Which of the 8 sheets that contain sulfur reaches an energy above the bulk of 0.39 J/m², within 0.01 J/m², follows from calculations with PBE+D3 in SIESTA 5.4.2, run for one candidate at a time.

Earlier calculations provide the layer spacing of every candidate. The table shows these values.

| candidate | form | layer spacing (Å) |
|---|---|---|
| LaBiS2O | 2 layers | 14.0242 |
| SiS2 | 2 layers | 6.1172 |
| Sb4SeS5 | 3 layers | 9.2780 |
| GaS | 4 layers | 7.7726 |
| Ga2In2Se3S | 2 layers | 8.2078 |
| Sn4Se3S5 | 2 layers | 5.9674 |
| Sb2S3 | 2 layers | 9.1383 |
| Sb2TeSeS | 2 layers | 9.5849 |

The search relies on a trend from earlier results for sheets that contain sulfur: where the layer spacing is larger, the energy above the bulk is mostly higher as well.

A calculation for SiS2, the first candidate, gives an energy above the bulk of 0.30 J/m².

The value is too low, so GaS, with a larger layer spacing of 7.7726 Å, comes next and gives 0.35 J/m².

A linear estimate from the last two results places the target near a layer spacing of 9.0969 Å. The closest candidate left is Sb2S3, at 9.1383 Å, which yields 0.39 J/m².

The search ends here, after three runs, with this crystal as the answer.